We look for the strain along [11-20] under uniaxial stress at which Mg2Zn3O5 (R-3m) has a volume per atom of 9.617 Å³. A deviation of up to 0.007 Å³ is accepted. The calculations use PET-OMAD-S in UPET 0.3.1. Calculations are available only at -1, 0, +1 and +2 %.

The search starts at 0 %. The result is 9.575 Å³.

The current value is too low. From physics, stretching a crystal usually gives it more volume. The search therefore moves to +1 %. This run gives 9.620 Å³.

The result falls inside the tolerance. The search is complete.

Between the runs, the value would be exactly 9.617 Å³ at about +0.93 %, by interpolation.